For AlGa4Co5 (P4/mmm), the uniaxial stress depends on the strain along [110] under uniaxial stress. Runs with HSE06 in the unnamed code find the strain along [110] under uniaxial stress that gives 4.38 GPa, within 0.40 GPa. Calculations can be done at -1.5, -0.75, +0.75 and +1.5 % and at no other setting.

Start at −0.75 %. The run gives −2.22 GPa. The value so far is too low. Since more stretching needs more tensile stress, the next setting is +1.5 %. It gives 4.26 GPa. The target 4.38 GPa is met within the tolerance. The search ends here.